The minimum direct gap of Si (P6_3/mmc) should come to 1.01 eV, within 0.01 eV. The question is which strain along [0001] under uniaxial stress achieves this. Runs with PBEsol in CP2K are used to find out. The search is limited to 0, +0.8, +1.6 and +2.4 %. Runs cannot be made at any other setting.

At +0.8 %, the first calculation gives 1.09 eV. The value is too high. With only one run, the right direction is unclear. The second run, at +1.6 %, gives 1.16 eV. A straight line through the last two runs reaches the target at about -0.11 %. The nearest available setting is 0 %. It gives 1.01 eV. This is within the tolerance. The search ends.